Among 12 crystals that contain sulfur, the search is for a crystal with a minimum direct gap of 0.33 eV, within 0.08 eV, and the candidates are taken one by one and calculated with PBE+D3 using CP2K. The calculations start from crystal structures that had already been relaxed with PBE. The table below lists the candidates together with their mean atomic mass, which is already known.

```
candidate,structure,mean atomic mass (u)
CdS,wurtzite,72.23
Cd3HgSe2S2,Cm,94.99
GaInS3,Cm,56.14
La2SO2,P-3m1,68.38
AlGaIn2S6,Cm,51.87
KAu3S2,C2/m,115.69
Li4SiGeS6,Cm,26.74
MgZn3Te2S2,P3m1,67.47
CsInSO,Pmm2,73.95
Zn2CdS3,R3,56.56
AgPS3,C2/m,47.00
Mg5SeS4,R3m,32.87
```

Previous results for crystals that contain sulfur suggest an opposing trend: where the mean atomic mass is higher, the minimum direct gap is mostly smaller, and the search draws on this.

For the first candidate, AlGaIn2S6, the result is 1.26 eV.

The result lies above the target, so the next candidate should have a higher mean atomic mass. This is CsInSO, whose mean atomic mass is 73.95 u, and it yields 0.39 eV.

The search therefore ends with this crystal, which matches the target of 0.33 eV after two runs.